## Finding a wanted density among crystals that contain tungsten

Among 9 crystals that contain tungsten, I wanted to find one with a density of 7.149 g/cm³, allowing 0.400 g/cm³. Rather than calculating all of them, I computed the density with PBEsol in VASP 6.6.1 for one candidate after another.

The following table shows the mean atomic mass for each candidate, known in advance.

```
candidate  structure  mean atomic mass (u)
WGePbO6           P2                    62
ZnNiW6          Pm-3                   153
Ta3Ru5W2      P4/mmm                   142
TaAl2WN4        P3m1                    59
CaZnW2O8          P2                    50
WSb2            Pa-3                   142
HfAlW          P-6m2                   130
Nb3WO8          P2/m                    49
ReW        CsCl type                   185
```

For crystals that contain tungsten, previous results indicate that the density is mostly higher when the mean atomic mass is higher. This tells me which candidate to take next.

For TaAl2WN4, the first candidate, I obtain 8.649 g/cm³.

Too high. The next choice is therefore Nb3WO8, with a lower mean atomic mass of 49 u. Its result is 7.117 g/cm³.

This is the crystal I was looking for, so the search ends here, after two runs.